**Finding the biaxial strain in the (111) plane that gives BaS (rock salt) a set minimum direct gap**

We want the biaxial strain in the (111) plane at which the minimum direct gap of BaS (rock salt) reaches 3.980 eV, within 0.004 eV. PBE0 calculations in PySCF answer this. The geometries are those relaxed with PBEsol, not with the method used for the values. The runs exist for -1.5, -0.75, 0, +0.75 and +1.5 %, and for no other settings.

We begin with 0 %. This gives 4.064 eV. The value is too high. One run does not show which way to go, so we try -0.75 %. It gives 4.024 eV.

The linear estimate from the last two runs is about -1.57 %. The nearest setting we can use is -1.5 %. The result is 3.982 eV. This is close enough. We end the search here.